We look for the share of Pt replaced by Ni that brings the density of TiPtGe (half-Heusler) to 9.296 g/cm³ (tolerance 0.100 g/cm³), using SevenNet-0 in SevenNet. Runs are possible only at 0, 25, 50, 75 and 100 %.

Starting at 25 %, the calculation returns 9.018 g/cm³. That is too low. One run does not show which way to go, so a second run follows at 75 %. It gives 7.410 g/cm³. The value moved away from the target. We turn around and try 0 %, which gives 9.745 g/cm³. The target, 9.296 g/cm³, falls between two neighbouring settings, 0 % and 25 %. Neither result lies within the tolerance, so no setting fits. 25 % comes nearest with 9.018 g/cm³. By linear interpolation, the target corresponds to about 15 %.